# Finding the right share of Ga replaced by Al for a chosen volume per atom in Ga2PbO4 (Ama2)

The goal is a volume per atom of 15.79 Å³ for Ga2PbO4 (Ama2), give or take 0.05 Å³. The question is what share of Ga replaced by Al gets there. We use SevenNet-l3i5 calculations in SevenNet 0.13.0 to find out. Runs were possible at a fixed set of settings only. These were 0, 25, 50, 75 and 100 %.

We start at 75 %. The result is 14.99 Å³. That is too low. One run does not show which way to go, so we try 25 %. It gives 15.53 Å³. A linear estimate puts the target at roughly 1 %. We try 0 %, the nearest setting, and get 15.80 Å³. That meets the target of 15.79 Å³, so the search is over.

The following table gathers the runs described above, in the order they were done.

```
share replaced (%)  volume per atom (Å³)
75                                 14.99
25                                 15.53
0                                  15.80
```